The search looks for the biaxial strain in the (001) plane that brings the density of Si3N4 (Fd-3m) to 3.945 g/cm³ within 0.005 g/cm³, using PBE calculations in VASP 6.6.1. Runs are possible only at -1, -0.5, 0, +0.5 and +1 %.

Starting at +1 %, the result is 3.896 g/cm³. So far the value is too low. Given that stretching a crystal usually lowers its density, 0 % is run next and produces 3.946 g/cm³. This meets the target 3.945 g/cm³ within the tolerance. The search ends here, after two runs. By interpolation, the setting for exactly 3.945 g/cm³ is about +0.020 %.